Search over strain along [001] under uniaxial stress for a chosen density in TiGa (P4/mmm)

Runs with PBE in Quantum ESPRESSO are used to find the strain along [001] under uniaxial stress at which TiGa (P4/mmm) has a density of 6.230 g/cm³, to within 0.005 g/cm³. Calculations are available only at the following settings: -2.4, -1.2, 0, +1.2 and +2.4 %.

A first calculation at -2.4 % gives 6.248 g/cm³. Because stretching a crystal usually lowers its density, a value that is too high points the search towards 0 %, where the result is 6.203 g/cm³. A straight line through the last two runs reaches the target at about -1.4 %. The nearest available setting is -1.2 %, which gives 6.228 g/cm³. That is close enough to 6.230 g/cm³, and no further runs are made. In total three runs were needed.